### Setting the biaxial strain in the (11-20) plane for a target mean nearest-neighbour distance in Ga2InP3 (P3m1)

The task is to find the biaxial strain in the (11-20) plane at which Ga2InP3 (P3m1) has a mean nearest-neighbour distance of 2.395 Å, within 0.002 Å. Calculations with GFN1-xTB, run in tblite 0.8.0, provide the answer. The available runs cover -3.6, -2.4, -1.2 and 0 % and nothing in between.

We start at -2.4 % and obtain 2.409 Å.
It is known that stretching a crystal usually moves its atoms apart. With the current value too high, the search moves to -3.6 % and obtains 2.394 Å.
With the target reached within the tolerance, no further runs are needed. In total the search took two runs.
To hit 2.395 Å exactly, interpolation between the runs suggests a setting of about -3.52 %.